Among 13 films that contain chlorine, we look for one whose ionisation energy is 8.2 eV, to within 0.1 eV. Each candidate is calculated in turn with r2SCAN, using GPAW. The following table gives, for each candidate, the band gap obtained in earlier calculations.

\begin{tabular}{lrrr}
\hline
candidate & crystal structure & film & band gap (eV) \\
\hline
Cs3BrCl2(11-20) & P-3m1 & 9.9 Å & 4.632 \\
YTeCl(11-20) & P6\_3mc & 8.5 Å & 2.154 \\
Ba2PCl(11-20) & R-3m & 4.6 Å & 1.667 \\
Rb2PdCl6(111) & Fm-3m & 17.1 Å & 1.560 \\
YClO(100) & P4/nmm & 7.7 Å & 5.211 \\
KCl(110) & CsCl type & 7.9 Å & 5.005 \\
BaCSNCl(010) & P2\_1/m & 9.3 Å & 4.496 \\
Cs2SnCl6(111) & Fm-3m & 17.9 Å & 3.297 \\
CaBrCl(110) & P2/m & 7.1 Å & 5.226 \\
CaCl2(010) & Pnnm & 16.2 Å & 5.843 \\
Cs2NaInCl6(110) & Fm-3m & 14.8 Å & 3.482 \\
CuCl(110) & zinc blende & 3.8 Å & 1.759 \\
K5Br2Cl3(100) & C2/m & 19.9 Å & 4.428 \\
\hline
\end{tabular}

Earlier results for films that contain chlorine show that those with a larger band gap mostly have a higher ionisation energy. This guides the choice of the next candidate.

Starting with Rb2PdCl6(111), we find an ionisation energy of 7.0 eV.

Since the value is too low, the next candidate is Cs2SnCl6(111), with a larger band gap of 3.297 eV. Its result is 7.1 eV.

The result lies below the target. We therefore turn to a crystal with a larger band gap, namely Cs3BrCl2(11-20) (4.632 eV), and obtain 5.5 eV.

Contrary to the rule of thumb, Cs3BrCl2(11-20) lies further from the target. Evidently the band gap is not the whole story, and we continue. To bring the value up, we move to a larger band gap and take CaCl2(010), at 5.843 eV. The calculation gives 8.2 eV.

Its result lies within the tolerance of the target, so this is the crystal sought, found after four runs.